### Al7GaN8 (P3m1): finding the biaxial strain in the (0001) plane that gives a chosen volume per atom

Which biaxial strain in the (0001) plane brings the volume per atom of Al7GaN8 (P3m1) to 10.66 Å³, within 0.02 Å³? Calculations with PBE, carried out in VASP, settle this. Only the settings -2.25, -1.5, -0.75 and 0 % can be computed.

The first run, at 0 %, gives 10.77 Å³.
The current value is too high. Since stretching a crystal usually gives it more volume, the setting should move accordingly. The next run uses -1.5 %. Its value is 10.53 Å³.
A linear estimate from the last two runs puts the target near -0.69 %. We run at -0.75 %, the closest available setting, and obtain 10.65 Å³.
This meets the target of 10.66 Å³. The setting is -0.75 %, with a value of 10.65 Å³, found after three runs.